Here we want to know what biaxial strain in the (0001) plane brings the mean nearest-neighbour distance of ZnTe (wurtzite) to 2.636 Å, within a tolerance of 0.001 Å. Each step is a calculation with PBEsol using VASP. In this tutorial, the only settings we can run are -1.2, 0, +1.2 and +2.4 %.

To begin, a run at 0 % yields 2.627 Å. So far the value is too low. Since stretching a crystal usually moves its atoms apart, the next setting should lie on the side this points to, so we try +1.2 %. It gives 2.637 Å. We are now within the tolerance, which ends the search after two runs. If we interpolate between the runs, the setting for exactly 2.636 Å comes out at about +1.08 %.